### The volume per atom of Al4CoNi3 (R-3m) as a function of biaxial strain in the (0001) plane

Calculations with PBE in SIESTA 5.4.2 serve to find the biaxial strain in the (0001) plane that brings the volume per atom of Al4CoNi3 (R-3m) to 11.783 Å³, to within 0.040 Å³. Calculations are available only at -1.5, 0, +1.5 and +3 %, so the answer must be chosen from these settings.

Starting at 0 % gives 12.057 Å³.

It is known that stretching a crystal usually gives it more volume. The present value is too high, so the search moves to -1.5 % and obtains 11.794 Å³. With this result inside the tolerance, the search stops.